I wanted one of 11 single layers with an ionisation energy of 6.07 eV, within 0.04 eV. The candidates were calculated one by one with MS2 in VASP. Structural relaxation was done separately, with PBE+D3(BJ), before any of these values were calculated. The table below lists the band gap of each candidate, as known from earlier calculations.

| candidate | band gap (eV) |
|---|---|
| PtO2 | 2.02 |
| MoSe2 | 1.59 |
| GeSn2Se6 | 0.72 |
| WMoSe2S2 | 1.61 |
| WS2 | 1.98 |
| CdPbI4 | 2.55 |
| ZnPbSe2 | 1.65 |
| BiSbTe2Se | 0.79 |
| SnSe2 | 1.04 |
| MgHgI4 | 2.24 |
| PtSnS4 | 1.58 |

The earlier results for single layers point to a trend: a larger band gap mostly goes along with a higher ionisation energy. That's what guides the choice here.

I started with BiSbTe2Se, which gives 5.16 eV. Too low means going to a larger band gap. For ZnPbSe2 (band gap 1.65 eV) the result is 6.14 eV. Drawing a straight line through the previous two points, the target should be near a band gap of 1.59 eV. The nearest remaining candidate is MoSe2, at 1.59 eV, which gives 5.44 eV. Since the result is below the target, I picked a crystal with a larger band gap, WMoSe2S2 with 1.61 eV, and got 5.57 eV. After four runs, I have to report that the search came up empty. The results and the search rule both point to a band gap somewhere between 1.61 eV and 1.65 eV, and there's no untried candidate in that interval. ZnPbSe2's value of 6.14 eV was the nearest we got.